## Finding the number of layers at which Fe2PBr (P4mm) reaches a target mean nearest-neighbour distance

In this protocol the number of layers is varied until the mean nearest-neighbour distance of Fe2PBr (P4mm), calculated with rev-vdW-DF2 in VASP 6.6.1, matches 2.3452 Å within 0.0004 Å. Runs are available at 1, 2, 3 and 4 layers and at no other setting.

The first run, at 1 layer, gives 2.3612 Å. With the first run placed at the outermost setting and its result above the target, every remaining candidate lies on one side. The next step is 3 layers, and it gives 2.3460 Å. The change moved the value toward the target without reaching it. The next run is therefore made further on, at 4 layers, and yields 2.3451 Å. With this value inside the tolerance, the search is complete after three runs.